To find the biaxial strain in the (11-20) plane at which the median optical transition energy of MoSe2 (P6_3/mmc) comes to 3.487 eV (within 0.004 eV), I did a series of rev-vdW-DF2 calculations with VASP 6.6.1. Runs are possible at 0, +0.8, +1.6 and +2.4 % and at no setting in between.

The run at +2.4 % came first, with 3.429 eV. Because the starting run was at the edge of the settings and fell short, the candidates narrowed to one side. Running +1.6 % gave 3.463 eV. From a linear estimate through the last two runs, the target should be at about +1.04 %. At +0.8 %, the nearest available setting, the result was 3.490 eV. This lands close enough to the target of 3.487 eV, and the search ended after three runs.